### Screening films that contain oxygen for a target minimum direct gap

The aim of this numerical experiment is to find, among 12 films that contain oxygen, one whose minimum direct gap is 4.858 eV within 0.100 eV. The minimum direct gap is calculated with HSE06 in the unnamed code, one candidate at a time. The following table lists the mean nearest-neighbour distance of each candidate, as known from earlier calculations.

| candidate | crystal structure | film | mean nearest-neighbour distance (Å) |
|---|---|---|---|
| GeO2(101) | P4_12_12 | 12.3 Å | 1.76 |
| Sr3SiO(100) | Pnma | 14.1 Å | 2.64 |
| CaSnO3(10-11) | R-3 | 9.1 Å | 2.05 |
| SrNiO3(10-10) | P6_3mc | 18.5 Å | 1.99 |
| AlCuO2(10-10) | P6_3/mmc | 4.9 Å | 1.83 |
| Mg2V2O7(110) | C2/m | 15.1 Å | 1.76 |
| YVO4(101) | I4_1/a | 9.1 Å | 1.79 |
| SiO2(100) | rutile | 8.4 Å | 1.72 |
| Li2O(010) | Pnma | 4.6 Å | 1.81 |
| CaWO4(101) | I4_1/a | 9.5 Å | 1.87 |
| SrZnO2(010) | Pnma | 8.3 Å | 2.02 |
| LaNbO4(101) | I4_1/a | 9.7 Å | 1.93 |

For films that contain oxygen, earlier results indicate that a larger mean nearest-neighbour distance mostly comes with a smaller minimum direct gap, so the next candidate is picked accordingly. The first candidate is Sr3SiO(100), for which the minimum direct gap comes out as 0.423 eV. This is too low, so the next candidate should have a smaller mean nearest-neighbour distance. We choose SrNiO3(10-10), whose mean nearest-neighbour distance is 1.99 Å, and obtain 3.333 eV. Since the result lies below the target, we turn to a crystal with a smaller mean nearest-neighbour distance, namely GeO2(101) at 1.76 Å. It gives 5.116 eV. From the last two results on a straight line, the target lies at about 1.79 Å in mean nearest-neighbour distance. The run on YVO4(101) (1.79 Å) gives 4.836 eV. This crystal thus meets the target within the tolerance, which concludes the search after four runs.